# Searching crystals that contain bismuth for a target shear modulus

The task is to find, among 16 crystals that contain bismuth, a crystal whose shear modulus lies within 2 GPa of 79 GPa. Candidates are calculated one after the other with MACE-MPA-0 in MACE 0.3.16.

Earlier calculations give the following formation energy for each of the candidates.

```
candidate   structure  formation energy (eV/atom)
AlGaBi2          P3m1                       0.037
LaRu2BiO6          R3                      −1.675
CaBiAsO6         P312                      −1.709
Li4GaIn2Bi       R-3m                      −0.299
LaBiO4           C2/c                      −2.155
Bi5Sb3            R3m                      −0.006
ScAlBi2O6         R-3                      −2.347
CeAuBiSb         Pmm2                      −0.628
Y2TaBiO7         Imma                      −2.986
PtBi        NiAs type                      −0.302
NaRu2BiO6      P4/mmm                      −1.158
K2NbBiO6           R3                      −1.939
TiAlBi2O6          R3                      −2.195
La3BiCl4O4       I4mm                      −2.845
TiAlRuBiO6         R3                      −2.047
Cu3BiS4         P-43m                      −0.216
```

Since earlier results for crystals that contain bismuth show that those with a higher formation energy mostly have a lower shear modulus, the formation energy of each candidate offered a guide to where its shear modulus would lie. The first result is that of TiAlRuBiO6: 41 GPa. This is too low, so a crystal with a lower formation energy is next: Y2TaBiO7, whose formation energy is −2.986 eV/atom. It gives 78 GPa. The search ends here, as this crystal is the one that was looked for.